Among 9 crystals that contain nitrogen, we want the one whose mean nearest-neighbour distance lies within 0.0400 Å of 2.6039 Å. We calculate the mean nearest-neighbour distance for one candidate at a time with MS-B86bl, using VASP 6.6.1. The mean atomic mass is already known for every candidate and is listed below.

```
candidate,structure,mean atomic mass (u)
Ga4AsN3,P-43m,49.48
GeN2,Pa-3,33.55
AlIn3As3N,P3m1,76.28
GaAlN2,Pmn2_1,31.18
ZnCN2,R-3m,26.35
La3YN4,Pm-3m,70.21
Zn2CdC3N6,C2/m,30.27
Nb2AlN,R-3m,56.70
CdCN2,R-3m,38.11
```

In earlier results for crystals that contain nitrogen, candidates with a higher mean atomic mass mostly showed a larger mean nearest-neighbour distance. That trend guides the selection here.

The calculation for Ga4AsN3, our first candidate, returns 2.0657 Å. That is below the target, so the next candidate should have a higher mean atomic mass: La3YN4, whose mean atomic mass is 70.21 u. It gives 2.6081 Å. That meets the requirement, and this crystal is the one the search was after. The search took two runs.